**The in-plane stress of Sr2SnO4 (I4/mmm) as a function of biaxial strain in the (100) plane**

At what biaxial strain in the (100) plane would the in-plane stress of Sr2SnO4 (I4/mmm) reach 3.965 GPa, within 0.500 GPa? Calculations with PBE in CP2K 2026.2 were used to find out. Only a fixed set of settings was available for the simulations: -2.4, -1.2, +1.2 and +2.4 %.

The search began at +1.2 %, which gave 2.696 GPa. With the current value too low, the search drew on a basic fact: more stretching needs more tensile stress. Following it, the next run was made at +2.4 % and gave 5.104 GPa. No setting hit the mark. The neighbours +1.2 % and +2.4 % bracketed 3.965 GPa, yet both missed by more than the tolerance allowed. Of the two, +2.4 % came closest, with 5.104 GPa, and a straight line through both results crossed the target near +1.8 %.